**A target density among crystals that contain copper**

Which of 11 crystals that contain copper has a density of 4.006 g/cm³, within 0.300 g/cm³? The density is calculated for one candidate at a time with PBE in the unnamed plane-wave code. The candidates and their known mean atomic masses appear in the table.

\begin{tabular}{lrr}
\hline
candidate & structure & mean atomic mass (u) \\
\hline
Cu5Mo & P-3m1 & 68.95 \\
Al4Cu & I4/m & 34.29 \\
Sc3Cu & Fm-3m & 49.60 \\
CuH2 & I4/mmm & 21.85 \\
Cu2Cl & antifluorite & 54.18 \\
CuAs3 & Cu3Au type & 72.08 \\
Cu2Cl & cubic Laves & 54.18 \\
CuW & NiAs type & 123.69 \\
CuOs & C2 & 126.89 \\
CuGe & Fd-3m & 68.09 \\
MnCu5 & P-6m2 & 62.11 \\
\hline
\end{tabular}

Earlier work on crystals that contain copper shows a common tendency. Those with the higher mean atomic mass mostly also have the higher density. The next candidate is chosen with this in mind.

For Cu2Cl (cubic Laves), the first candidate, the calculation yields 5.753 g/cm³. Since the value is too high, the next candidate should have a lower mean atomic mass. For Al4Cu (34.29 u), the result is 3.688 g/cm³. Through the two latest results we draw a straight line, which meets the target near a mean atomic mass of 37.35 u. We take Sc3Cu, with 49.60 u, and obtain 4.009 g/cm³. The result falls within the tolerance around the target. This crystal is therefore the one looked for, found after three runs.